At which biaxial strain in the (110) plane does the volume per atom of GaAlP2 (P-4m2) reach 21.12 Å³, within 0.04 Å³? Calculations with r2SCAN in VASP 6.6.1 answer this. Only the values 0, +1.2, +2.4 and +3.6 % can be sampled in the calculations.

A first run at +1.2 % yields 20.64 Å³. The value is too low at this point. We moved to +2.4 %, since stretching a crystal usually gives it more volume. The new value is 20.89 Å³. A straight line through the last two runs reaches the target at about +3.5 %. The nearest available setting is +3.6 %, which gives 21.14 Å³. This meets the target of 21.12 Å³ within the tolerance. The search ends.